## Among crystals with the rock-salt structure, a crystal with the wanted bulk modulus

Among 10 crystals with the rock-salt structure, we look for one whose bulk modulus comes to 206.20 GPa, with a tolerance of 5.00 GPa. We compute the bulk modulus candidate by candidate, using PET-MAD-S 1.6 in UPET. From earlier calculations, I already know the volume per atom of every candidate:

```
candidate	volume per atom (Å³)
SiSn	22.6
ZrN	12.2
InSe	25.2
LiBr	20.5
LuS	19.4
InC	13.7
CdSe	22.9
YS	21.2
NaBr	26.3
AlAs	18.3
```

To choose the next candidate, I rely on earlier results for crystals with the rock-salt structure: those with a larger volume per atom mostly have a lower bulk modulus.

1. The first candidate is LuS, and its bulk modulus is 105.41 GPa.
2. The value falls short of the target. We therefore try ZrN, which has a smaller volume per atom of 12.2 Å³, and obtain 209.39 GPa.

This matches 206.20 GPa within the tolerance, so the search ends here after two runs.